The question addressed here is which of 13 crystals of space group R3 has a density of 6.7 g/cm³, within 0.2 g/cm³. The density is calculated with PBE in CP2K for one candidate at a time. The mean atomic mass of each candidate is already known and is listed in the table below.

| candidate | mean atomic mass (u) |
|---|---|
| MgZnSiGeO6 | 29 |
| Ti2AlCuO6 | 28 |
| La2LuInO6 | 66 |
| Pt4Bi5P3 | 160 |
| ScAlIn2O6 | 40 |
| AlInO3 | 38 |
| Sc3AlO6 | 26 |
| Mg2SiGeO6 | 25 |
| Ni4Si3Ge | 49 |
| MnAl3O6 | 23 |
| Li2HfMoO6 | 38 |
| Sc2AlN3 | 26 |
| Zr3Nb3SnSb | 99 |

Previous results for crystals of space group R3 suggest a common trend: where the mean atomic mass is higher, the density is mostly higher as well, and the search draws on this. The search begins with Sc3AlO6, whose density comes out as 3.9 g/cm³. Since this is too low, a crystal with a higher mean atomic mass is taken next: La2LuInO6, with a mean atomic mass of 66 u, which gives 7.0 g/cm³. From a straight line through the last two results, the target should correspond to a mean atomic mass of roughly 62 u, and the nearest remaining candidate, Ni4Si3Ge with 49 u, gives 6.8 g/cm³. This crystal is therefore the one that was sought, and the search ends here.